### BN (Fmm2): finding the biaxial strain in the (010) plane that gives the wanted band gap

We want the band gap of BN (Fmm2) to be 6.108 eV, give or take 0.010 eV. The setting we change is the biaxial strain in the (010) plane. Each run is a GLLB-SC calculation in GPAW. The crystal structures were relaxed beforehand with a different method, rev-vdW-DF2. The calculations can be done at -3.6, -2.4, -1.2 and 0 %. No other settings are available.

The first run, at 0 %, gives 6.019 eV.

Since the first setting was at the end of the list and gave a value that is too low, the remaining settings all lie on one side. We take -1.2 %. The result is 6.106 eV.

Good, that is within the tolerance. No more runs are needed.